Target volume per atom search across crystals that contain silicon

Goal: find which of 11 crystals that contain silicon has a volume per atom of 15.865 Å³, within 0.700 Å³. We calculate the volume per atom one candidate at a time with SevenNet-l3i5 in SevenNet.

Each candidate comes with a known mean atomic mass, as follows:

```
candidate           mean atomic mass (u)
CoNiSi4 (P4/mmm)                   38.33
Zr2SiGe (P2_1/m)                   70.79
Si2GeSn3 (P3m1)                    80.82
Sc2ZnSi (P4/mmm)                   45.84
SiO2 (Pna2_1)                      20.03
ZnCuSi2O6 (R3)                     28.11
TiTaNbSi3 (I4mm)                   67.66
HfTiSi3Ge (C2)                     63.87
MgZn2SiO5 (P4/nmm)                 29.24
SiSn (R-3m)                        73.40
HfSiSn2O8 (Immm)                   47.67
```

Within crystals that contain silicon, earlier results show that a higher mean atomic mass mostly means a larger volume per atom. The search relies on this rule for these crystals only.

1. We begin the search at CoNiSi4, which yields 12.968 Å³.
2. We need a higher value and turn to HfSiSn2O8, with a higher mean atomic mass of 47.67 u. It returns 11.501 Å³.
3. HfSiSn2O8 goes the wrong way despite its mean atomic mass. The mean atomic mass alone does not decide the outcome, and the search goes on. Since the value is too low, we try HfTiSi3Ge, which has a higher mean atomic mass (63.87 u). Result: 15.563 Å³.

This crystal is the one the search looks for, so it stops here.